Search over pressure for a target lattice thermal conductivity at 300 K of SrO (rock salt)

The pressure is sought at which the lattice thermal conductivity at 300 K of SrO (rock salt) comes to 31.82 W/(m K), to within 0.40 W/(m K). Runs use PET-OMat-S with UPET 0.3.1. The entries for this crystal cover 0, 4, 8, 12 and 16 GPa and no other settings.

First run: 16 GPa, giving 32.50 W/(m K). A value above the target at the end of the range leaves only one direction open. The run with 12 GPa comes next and gives 30.60 W/(m K). No available setting meets the target. The neighbouring settings 12 GPa and 16 GPa bracket 31.82 W/(m K), yet both results fall outside the tolerance. Setting 16 GPa comes closest with 32.50 W/(m K), and linear interpolation places the target near 14.6 GPa.